**The biaxial strain in the (110) plane that gives Ti4CoNiCu2 (P4mm) a chosen mean nearest-neighbour distance**

For Ti4CoNiCu2 (P4mm), the aim is to locate the biaxial strain in the (110) plane at which the mean nearest-neighbour distance equals 2.480 Å within 0.002 Å. The runs below were done with SevenNet-l3i5 in SevenNet 0.13.0. Calculations for this entry are available only at 0, +1.2, +2.4 and +3.6 %.

Starting at 0 %, the calculation gives 2.524 Å. Too high at the extreme setting, so the next run moves inward. At +1.2 % the result is 2.510 Å. A linear estimate from the last two results puts the target near +3.8 %, so the next run is at +3.6 %, the closest setting available, and gives 2.479 Å. The result lies within the allowed deviation from the target, so the search ends after three runs.